Calculations with PBEsol in VASP were used to determine at which pressure the band gap of Al2HgTe4 (I-4) comes to 0.7 eV, within 0.1 eV. Runs are available at 0, 1, 2 and 4 GPa and at no other settings, which means the setting in question can only be one of these.

The first run, at 2 GPa, gives 0.9 eV. This is too high, and since one run alone does not show which way to go, a second run is made at 1 GPa, giving 1.0 eV.

A straight line through the last two runs reaches the target at about 4.0 GPa, so the nearest available setting, 4 GPa, is taken next and gives 0.7 eV. This satisfies the tolerance, and the search is complete.